Screening crystals that contain zinc by band gap

The search is among 11 crystals that contain zinc. The target is a band gap of 2.07 eV, within 0.10 eV. Calculations are made singly, with SCAN in VASP. For the structures, an earlier relaxation with PBEsol was used. Known values of mean atomic mass are given for all candidates in the following table.

| candidate | mean atomic mass (u) |
|---|---|
| MgZnIn4O8 (F-43m) | 48.35 |
| ZnCu (R-3m) | 64.46 |
| CdZnS2 (P-4m2) | 60.48 |
| ZnAlGaO4 (R3m) | 32.30 |
| MgZn3Te4 (Cm) | 91.36 |
| LiZnSb (P6_3mc) | 64.69 |
| MgSc4ZnO8 (F-43m) | 28.39 |
| Ti2ZnPt (P4/mmm) | 89.05 |
| LaMnZn2 (P4/mmm) | 81.15 |
| ZnSnO3 (R3c) | 46.42 |
| ScZnCdCuS4 (I-4) | 51.82 |

Earlier results for crystals that contain zinc show that those with a higher mean atomic mass mostly have a smaller band gap. This is used to guide the choice.

1. First, LaMnZn2 is calculated. The result is 0.00 eV.
2. Too low a value is found. Next comes MgZnIn4O8, whose mean atomic mass is lower, at 48.35 u. The result is 2.11 eV.

With this crystal, the search is complete after two runs.